The question for SiGeSn2O8 (Pmmm) is at which biaxial strain in the (001) plane its strain normal to the plane reaches 0.18 %, within 0.03 %. We answer it with PET-OMat-S+D3(BJ) calculations in UPET 0.3.1. The settings available for runs are -1, -0.5, +0.5 and +1 %, and only those.

Our first run is at +1 %. It comes out at -0.34 %. So far the result is too low. We know that a crystal that is stretched in a plane usually gets thinner across it, so that points to +0.5 % as the next setting. It gives -0.17 %. A linear estimate from the last two points puts the target near -0.53 %, so we run the closest setting, -0.5 %, and get 0.18 %. The search ends here, since this is within the tolerance. Total: three runs.